To find a crystal among 13 crystals of space group Pm-3m whose longitudinal speed of sound equals 3.999 km/s within 0.100 km/s, we calculated the longitudinal speed of sound candidate by candidate using PET-MAD-S 1.6+D3(BJ) in UPET. For all candidates, the mean atomic mass is available in advance and is summarized below.

| candidate | mean atomic mass (u) |
|---|---|
| Ba3SrF8 | 54 |
| Ag4I3Cl | 106 |
| Rb8SeS3 | 72 |
| Rb8Se3S | 79 |
| Ba3CaCl8 | 61 |
| Ca4Se3S | 54 |
| Na8Se3S | 38 |
| Ca4SeS3 | 42 |
| BaSr3F8 | 46 |
| Na8SeS3 | 30 |
| Na3LiH4 | 10 |
| Ba3CaH8 | 38 |
| Ba3CaBr8 | 91 |

Earlier results for crystals of space group Pm-3m show that those with a higher mean atomic mass mostly have a lower longitudinal speed of sound, and this trend guided the choice among the candidates. The first candidate, Rb8Se3S, gives a longitudinal speed of sound of 2.812 km/s. As the value lies below the target, the search continued with Ba3SrF8, which has a lower mean atomic mass of 54 u and gives 4.670 km/s. A straight line through the last two results puts the target at a mean atomic mass of about 63 u. Of those left, Ba3CaCl8 comes nearest (61 u), and it gives 4.004 km/s. The crystal thus meets the target of 3.999 km/s within the tolerance and is the one the search was aimed at.